Let us find the biaxial strain in the (001) plane at which Al3Sb2As (Imm2) reaches a volume per atom of 26.648 Å³, to within 0.030 Å³. We try settings one at a time, calculating each with CP2K at the LDA level. The available settings are limited to 0, +0.8, +1.6 and +2.4 %.

As a starting point we take 0 %, which gives 26.232 Å³. The value so far is too low. Since stretching a crystal usually gives it more volume, the next setting should be +0.8 %. It gives 26.429 Å³.

Drawing a straight line through the last two points, we expect the target near +1.69 %. We run the closest setting, +1.6 %, and get 26.635 Å³. This is within the tolerance. The answer is +1.6 %, with 26.635 Å³, found after three runs.